**Search over strain along [100] under uniaxial stress for a chosen volume per atom in SnSiO4 (Cmmm)**

Runs with CHGNet 0.3.0 in the chgnet package are used to find the strain along [100] under uniaxial stress at which SnSiO4 (Cmmm) has a volume per atom of 10.12 Å³, to within 0.01 Å³. Calculations are available only at the following settings: -1.6, -0.8, 0, +0.8 and +1.6 %.

At 0 %, the first run yields 10.15 Å³.

As the result to date is too high, and because stretching a crystal usually gives it more volume, the search moves to -0.8 %. This gives 10.12 Å³. The result agrees with the target of 10.12 Å³ within the tolerance, so the search stops here.